Using VASP with HSE06, we calculate the electron affinity of 16 films with (110) faces, one at a time, until one reaches 4.02 eV within 0.10 eV. Before the calculations, the structures were relaxed using LDA.

Earlier calculations provide the following band gaps for the candidates.

| candidate | crystal structure | film | band gap (eV) |
|---|---|---|---|
| Zn2Ge2BiAs3(110) | – | 8 Å, Bi at the surface | 0.62 |
| ZnGeAs2(110) | – | 8 Å, As at the surface | 0.94 |
| AlP(110) | zinc blende | 5.8 Å | 1.05 |
| CdO(110) | zinc blende | 14.2 Å | 1.32 |
| InCuTe2(110) | I-42d | 8.7 Å | 1.56 |
| GaAs(110) | Pa-3 | 9.7 Å | 0.93 |
| Ga2S3(110) | Imm2 | 13.7 Å | 3.50 |
| ZnSe(110) | zinc blende | 11.8 Å | 3.02 |
| Zn2Ge2As3P(110) | – | 8 Å, P at the surface | 1.03 |
| ScInN2(110) | P4/mmm | 11.3 Å | 1.03 |
| CdTe(110) | zinc blende | 6.8 Å | 2.29 |
| LuYN2(110) | P4/mmm | 9.5 Å | 1.14 |
| ZnTe(110) | zinc blende | 8.5 Å | 2.78 |
| Cs2NaScF6(110) | Fm-3m | 12.1 Å | 7.79 |
| TiO2(110) | I4_1/amd | 4.0 Å | 3.44 |
| GaSb(110) | zinc blende | 6.4 Å | 0.29 |

Since earlier results for films with (110) faces mostly pair a larger band gap with a smaller electron affinity, we choose candidates accordingly.

1. The first candidate is ZnSe(110), with an electron affinity of 3.23 eV.
2. Since the value falls short, we try InCuTe2(110), whose band gap is smaller at 1.56 eV. It gives 3.57 eV.
3. The value is too low, and Zn2Ge2BiAs3(110), having a smaller band gap of 0.62 eV, is therefore examined. It gives 4.03 eV.

That matches the target of 4.02 eV, so this is the crystal sought.